Among 10 films with (010) faces, which reaches an electron affinity of 1.19 eV to within 0.09 eV? Calculations with the unnamed code at the r2SCAN+D3(BJ) level, one crystal at a time, decide it. Prior to these runs, each structure was relaxed with PBEsol. The band gap of each candidate is known from earlier calculations and listed below.

```
candidate           crystal structure    film  band gap (eV)
CaZrS3(010)                      Pnma   7.4 Å            1.7
CdSbS2Br(010)                    C2/m   5.9 Å            1.3
Sc3AlN4(010)                     C2/m   7.7 Å            0.9
NbVO4(010)                     P2_1/c   4.7 Å            0.6
AlGa2In3As3P3(010)                 Cm   6.1 Å            0.7
GaInN2(010)                        Cm   8.4 Å            1.1
AlGaIn2As3P(010)                   Cm  10.3 Å            1.2
RbTlTe(010)                      Pnma   5.1 Å            1.8
MgZnCdO3(010)                      Cm   8.3 Å            1.7
GeSn2N4(010)                   P2_1/m   6.6 Å            0.7
```

Earlier results show that, for films with (010) faces, the electron affinity is mostly smaller when the band gap is larger. This guides which candidate comes next.

The search begins with NbVO4(010), at 4.87 eV.

Since the value is too high, we pick RbTlTe(010) with its larger band gap (1.8 eV) and obtain 1.13 eV.

The target, 1.19 eV, is met within tolerance, so the search ends with this crystal after two runs.